Goal: find which of 11 crystals that contain iridium has a mean nearest-neighbour distance of 2.4387 Å, within 0.0100 Å. Candidates are calculated one at a time with PET-OMAD-S in UPET 0.3.1. For guidance, the table gives the mean atomic mass of every candidate, already known.

```
candidate    structure  mean atomic mass (u)
RhIr            P4/mmm                 147.6
AuIrGe2         Pmn2_1                 133.6
Ir3W          P6_3/mmc                 190.1
Al4CuIr         P4/mmm                  60.6
GaIr         CsCl type                 131.0
IrRu             P-3m1                 146.6
Ag3Ir3W4Mo2         Pm                 152.3
TiNbIr2O8         Cmmm                  54.4
Pd2Ir2SiGe        P3m1                 116.3
Zr2Ir           I4/mcm                 124.9
CoIrSiGe          P2_1                  88.0
```

Earlier results for crystals that contain iridium show that those with a higher mean atomic mass mostly have a larger mean nearest-neighbour distance. This guides the choice.

Starting with Ir3W, we obtain a mean nearest-neighbour distance of 2.7029 Å. Above target. The next candidate, IrRu, has a lower mean atomic mass of 146.6 u and gives 2.6334 Å. The result is above the target, so the next candidate has a lower mean atomic mass. Pd2Ir2SiGe, at 116.3 u, gives 2.4704 Å. This is too high, so next is a crystal with a lower mean atomic mass: CoIrSiGe, with 88.0 u. It gives 2.3817 Å. The search has ended without a match. The results so far and the search rule put the wanted mean atomic mass between 88.0 u and 116.3 u, but no untried candidate falls in that range. The closest result came from Pd2Ir2SiGe, with 2.4704 Å.